Candidates: 14 crystals that contain aluminium. Target effective hole mass: 0.815 mₑ, within 0.030 mₑ. Method: HSE06 in the unnamed plane-wave code, one candidate at a time. Earlier calculations give the band gap of each candidate:

| candidate | band gap (eV) |
|---|---|
| AlGa3Sb3P (Pmm2) | 0.784 |
| Al4GaN5 (R-3m) | 4.758 |
| Al2AsP (P2_1/m) | 1.002 |
| Al6Ag2As3PTe4 (Fmm2) | 1.470 |
| Al5Ga3Sb4As4 (Cm) | 0.703 |
| AlGaIn2S4 (I-42m) | 0.474 |
| LuAlO3 (cubic perovskite) | 4.671 |
| ZnAlGaSiAs4 (I-4) | 1.931 |
| Al5Sb3P2 (R3m) | 1.038 |
| Al6SbAs4P (P3m1) | 1.234 |
| Al4In2Sb4AsP (Cm) | 0.380 |
| La3LuAl4O12 (Im-3m) | 4.828 |
| Al3AgAsPTe2 (I2_12_12_1) | 1.367 |
| Al2B4Sb2As3P (Cm) | 1.127 |

For crystals that contain aluminium, band gap and effective hole mass tend to rise together. Earlier results show a larger band gap mostly paired with a larger effective hole mass. This steers the choice.

1. Al6SbAs4P is calculated first. It gives 0.291 mₑ.
2. The value lies below the target. A candidate with a larger band gap is needed. LuAlO3, at 4.671 eV, gives 0.724 mₑ.
3. This undershoots. The search turns to La3LuAl4O12, whose band gap is larger at 4.828 eV. The result is 0.809 mₑ.

This is the crystal sought. The search ends after three runs.